### Screening crystals that contain titanium by band gap

Which of 10 crystals that contain titanium has a band gap of 3.66 eV, within 0.06 eV? The band gap is calculated with LDA+U in SIESTA, one candidate at a time. Before these calculations, the crystal structures were relaxed with PBEsol. Already known for all candidates is the mean atomic mass, listed below.

| candidate | mean atomic mass (u) |
|---|---|
| HfTi2Pb3O9 (Pmm2) | 69 |
| Li2TiSiO5 (P4/nmm) | 19 |
| MgTiO3 (C2/c) | 24 |
| Sr2ZrTiO6 (Pmm2) | 41 |
| BaSrHfTiO6 (F-43m) | 55 |
| BaSrZrTiO6 (Pmm2) | 46 |
| ZrTiPb2O6 (P4mm) | 65 |
| ZrTiPb2O6 (P4/mcc) | 65 |
| BaCaTi2O6 (P4/mmm) | 37 |
| ZrTiO4 (P2/c) | 34 |

Earlier results for crystals that contain titanium show that those with a higher mean atomic mass mostly have a smaller band gap, which helps guide the choice. First up is Sr2ZrTiO6, which gives 2.63 eV. That is too low, so a crystal with a lower mean atomic mass is next: Li2TiSiO5, whose mean atomic mass is 19 u. It gives 3.65 eV. This crystal meets the target, so the search is done.